Matching a set formation energy within crystals of four elements

Using PBEsol in VASP 6.6.1, the formation energy is calculated candidate by candidate until one of the 11 crystals of four elements comes within 0.0700 eV/atom of -0.3895 eV/atom. Each candidate's mean nearest-neighbour distance comes from earlier calculations and is shown in the following table.

| candidate | mean nearest-neighbour distance (Å) |
|---|---|
| Sr2NbGaN4 (P4mm) | 2.081 |
| YAlCO (P6_3mc) | 1.997 |
| NiCuSbAs (P3m1) | 2.458 |
| NiAuPdGe (P3m1) | 2.520 |
| GaHgSbTe (R3m) | 2.678 |
| HfTiMo2Si4 (Pm) | 2.507 |
| AlGaAsP (Pmc2_1) | 2.382 |
| Y2Sc2Ga3N7 (Imm2) | 2.167 |
| TiCu2WO6 (R-3) | 1.948 |
| Zn3Be3Se5S (P3m1) | 2.279 |
| Si3GeSnPb3 (Cm) | 2.550 |

Among crystals of four elements, a larger mean nearest-neighbour distance has mostly gone with a higher formation energy in earlier results, and the search uses this as a guide.

First in line is Sr2NbGaN4, with a formation energy of -0.9225 eV/atom. That is too low, so a crystal with a larger mean nearest-neighbour distance comes next: Zn3Be3Se5S, with 2.279 Å. It gives -0.7197 eV/atom. The last two results, joined by a straight line, point to a mean nearest-neighbour distance near 2.601 Å. Next is Si3GeSnPb3, whose mean nearest-neighbour distance of 2.550 Å is the closest remaining. The result is 0.3341 eV/atom. Following a straight line through the previous two results, a mean nearest-neighbour distance of about 2.364 Å should hit the target. The candidate nearest to that is AlGaAsP (2.382 Å), giving -0.4179 eV/atom. With this result, the search has found its crystal.